Which of the crystals of space group R3m that contain sulfur has the desired band gap?

Which of 8 crystals of space group R3m that contain sulfur has a band gap of 1.74 eV, within 0.20 eV? The band gap is calculated with G0W0@PBE in VASP, one candidate at a time. Relaxation of the crystal structures preceded these calculations and was carried out with r2SCAN. For each candidate, the mean atomic mass is available in advance, as shown here.

| candidate | mean atomic mass (u) |
|---|---|
| GeSnSeS | 75.6 |
| Cs2CdSeSO6 | 53.2 |
| NaCSN | 20.3 |
| Tl3AsS3 | 112.0 |
| Na3SbSeS3 | 45.7 |
| MgHgS2 | 72.3 |
| BeHgS2 | 68.4 |
| SnPbSeS | 109.2 |

Earlier results for crystals of space group R3m that contain sulfur show that those with a higher mean atomic mass mostly have a smaller band gap, and this guides the choice among the candidates.

The search starts with SnPbSeS, which gives 0.23 eV. Too low, then. Moving to a lower mean atomic mass leads to GeSnSeS (75.6 u), for which the calculation returns 0.45 eV. The last result lies below the target, which points to a crystal with a lower mean atomic mass. BeHgS2, at 68.4 u, produces 1.61 eV. That matches the target of 1.74 eV, so this crystal is the one being looked for.